## Effective hole mass across crystals that contain antimony: finding a match to the target

The question is which of 10 crystals that contain antimony has an effective hole mass of 0.38 mₑ, within 0.02 mₑ. The effective hole mass is calculated for one candidate at a time with PBEsol in VASP. For each candidate, the band gap is known from previous calculations and is shown below.

| candidate | band gap (eV) |
|---|---|
| OsSbS (P2_1/c) | 1.146 |
| LiSbTe2 (Fd-3m) | 0.901 |
| Ba2BiSbO6 (C2/m) | 1.742 |
| InCdSbS4 (I-4) | 0.826 |
| Al3In3SbAs3P2 (P31m) | 0.720 |
| Al5SbAs2P2 (P1) | 1.144 |
| Al3GaIn2Sb2As4 (Cm) | 0.489 |
| B4Sb2AsP (R3m) | 0.416 |
| Rh3IrSb4Se4 (R3) | 0.615 |
| Al2GaIn2Sb5 (Imm2) | 0.314 |

Since earlier results for crystals that contain antimony show that a larger band gap mostly comes with a larger effective hole mass, that relation is used to decide which candidate to try.

For the first candidate, Al3GaIn2Sb2As4, the calculated effective hole mass is 0.09 mₑ.

That is too low, so the next candidate should have a band gap that is larger: LiSbTe2, with 0.901 eV. It gives 0.39 mₑ.

That matches the target of 0.38 mₑ, and the search ends after two runs.